Search among crystals of space group Imm2 for a target minimum optical phonon frequency

Among 11 crystals of space group Imm2, one with a minimum optical phonon frequency of 77.04 cm⁻¹ (tolerance 4.00 cm⁻¹) is sought. Each candidate is calculated in turn at the LDA level in CP2K. Known values of the mean atomic mass for all candidates are given in the following table.

```json
[
  {"candidate": "GaIn2SbP2", "mean atomic mass (u)": 81},
  {"candidate": "Zn3Hg2SeS4", "mean atomic mass (u)": 80},
  {"candidate": "Si2Ge2PbC", "mean atomic mass (u)": 70},
  {"candidate": "Al2InSb3", "mean atomic mass (u)": 89},
  {"candidate": "GaB2P3", "mean atomic mass (u)": 31},
  {"candidate": "Si5Ge", "mean atomic mass (u)": 36},
  {"candidate": "Si3Ge5Sn2", "mean atomic mass (u)": 68},
  {"candidate": "Cd4HgS5", "mean atomic mass (u)": 81},
  {"candidate": "Si2Sn", "mean atomic mass (u)": 58},
  {"candidate": "Al3BiAsP", "mean atomic mass (u)": 66},
  {"candidate": "AlGa2As3", "mean atomic mass (u)": 65}
]
```

The selection uses a trend from earlier results for crystals of space group Imm2: where the mean atomic mass is higher, the minimum optical phonon frequency is mostly lower.

The search starts with Si3Ge5Sn2, which gives 56.68 cm⁻¹.

Too low. Moving to a lower mean atomic mass, the next run is Si2Sn (mean atomic mass 58 u), with a result of 73.24 cm⁻¹.

The result matches the target, which identifies this crystal as the one sought and ends the search.